### Search among crystals of three elements for a given formation energy

This search covers 14 crystals of three elements. It seeks a formation energy of -0.3543 eV/atom (tolerance 0.0700 eV/atom) and calculates it with vdW-DF-cx in SIESTA for one candidate at a time. Candidates and their mean nearest-neighbour distance, known from earlier calculations:

```
candidate  structure  mean nearest-neighbour distance (Å)
NiPtMo2         Pmmm                               2.5739
TlCuF4          R-3m                               2.1659
GaInSb2         R-3m                               2.9330
ZnGeO2        Cmc2_1                               1.9457
MgGeO2        Cmc2_1                               1.9793
TaMoTe4           Pm                               2.7593
ZrTiTa12         R-3                               2.8272
Al3SbAs2        P3m1                               2.5136
TaNbP2        P4/mmm                               2.5213
TaNbC2        P4/mmm                               2.2285
BaHfN2        P4/nmm                               2.2238
CdSnS2          P4mm                               2.6687
LiGaTe2       I4/mcm                               2.8421
Si3Ge2C        I-4m2                               2.2101
```

Among crystals of three elements, a larger mean nearest-neighbour distance has mostly gone with a higher formation energy in earlier results, and the choice follows this.

For GaInSb2, the first candidate, the result is 0.0116 eV/atom.

Above the target. A smaller mean nearest-neighbour distance is tried with ZrTiTa12 (2.8272 Å), which gives 0.0438 eV/atom.

The rule of thumb fails for ZrTiTa12, whose result moved off target. Since mean nearest-neighbour distance is not all that counts, more candidates follow. Since the value lies above the target, we turn to a crystal with a smaller mean nearest-neighbour distance, namely CdSnS2 with 2.6687 Å, and obtain -0.4134 eV/atom.

This is the crystal that was sought, and the search ends.